Among 10 crystals of space group P3m1 that contain arsenic, we look for one with an elastic constant C11 within 3.00 GPa of 76.34 GPa. Calculations with SevenNet-0 in SevenNet are run for one candidate at a time.

The volume per atom of the candidates, from earlier calculations, is as follows.

| candidate | volume per atom (Å³) |
|---|---|
| EuZn2AsP | 21.03 |
| Ga3SbAs2 | 25.68 |
| Cd2AsI | 36.32 |
| Al4SbAs2P | 24.26 |
| In3SbAs2 | 31.91 |
| Al6Sb5As | 29.06 |
| Cd2AsBr | 33.45 |
| Al3AsN2 | 13.52 |
| Cd2AsCl | 31.22 |
| Al6AsP5 | 21.25 |

Among crystals of space group P3m1 that contain arsenic, a larger volume per atom mostly goes with a lower elastic constant C11, according to earlier results. We use this to choose the next candidate.

The first candidate is Al6AsP5, with an elastic constant C11 of 128.27 GPa.

To bring the value down, we pick a crystal whose volume per atom is larger: Al6Sb5As, at 29.06 Å³. The result is 78.18 GPa.

Its value matches the target of 76.34 GPa within the tolerance, and the search stops after two runs.